### A target band gap among crystals that contain fluorine

Which of 15 crystals that contain fluorine has a band gap of 1.4 eV, within 0.2 eV? The band gap is calculated for one candidate at a time with LDA in Elk 10.4.9. Structure relaxation had been done beforehand with PBEsol.

The table lists the known mean atomic mass of every candidate.

| candidate | mean atomic mass (u) |
|---|---|
| CsMoF3 (cubic perovskite) | 57.17 |
| Na2LiTlF6 (Fm-3m) | 37.13 |
| HgF2 (fluorite) | 79.53 |
| CsCdF3 (cubic perovskite) | 60.46 |
| LiHF2 (R-3m) | 11.49 |
| MgF2 (fluorite) | 20.77 |
| BaIF (P4/nmm) | 94.41 |
| CsHgF3 (cubic perovskite) | 78.10 |
| NbTeF2 (P4/mmm) | 64.63 |
| Na2LiInF6 (Fm-3m) | 28.17 |
| BaHF (half-Heusler) | 52.45 |
| RbBr2F (P4/mmm) | 66.07 |
| AgHF2 (R-3m) | 36.72 |
| AgF (rock salt) | 63.43 |
| CaHF (half-Heusler) | 20.03 |

The choice follows a trend from earlier results for crystals that contain fluorine: where the mean atomic mass is higher, the band gap is mostly smaller.

For CsCdF3, the first candidate, the calculated band gap is 3.1 eV. This is too high, so the next candidate has a higher mean atomic mass: CsHgF3, at 78.10 u. It gives 0.4 eV. The last two results, joined by a straight line, point to a mean atomic mass of roughly 71.57 u. Among those left, RbBr2F is closest at 66.07 u, and its result is 1.3 eV. This crystal is the match, and the search concludes.